The question is which of 10 crystals of three elements has a shear modulus of 75.2 GPa, to within 4.0 GPa. To answer it, we calculate the shear modulus candidate by candidate, using LDA in VASP. Each candidate's volume per atom is known from earlier calculations, as shown in this table:

| candidate | volume per atom (Å³) |
|---|---|
| BaVO3 (cubic perovskite) | 11.6 |
| Si2Pb3C (I-4m2) | 25.1 |
| HfGeO4 (Cmmm) | 10.7 |
| PbSnS2 (P4/mmm) | 24.1 |
| Zn3CdTe4 (P-43m) | 28.5 |
| Ga3InAs4 (P-43m) | 23.4 |
| GeSnS2 (Cm) | 20.9 |
| Ga3AsP2 (P3m1) | 20.4 |
| InBi3N4 (Pm-3m) | 15.3 |
| GeSnO3 (cubic perovskite) | 12.7 |

For crystals of three elements, a larger volume per atom mostly goes with a lower shear modulus, as earlier results show. That helps us decide which candidate to try. We begin with BaVO3, and the result is 130.4 GPa. To bring the value down, we go to a crystal with a larger volume per atom: Ga3AsP2, at 20.4 Å³. This gives 52.3 GPa. That is too low, so next we try a crystal with a smaller volume per atom: InBi3N4, whose volume per atom is 15.3 Å³. It gives 72.8 GPa. We have found our crystal, so the search is finished.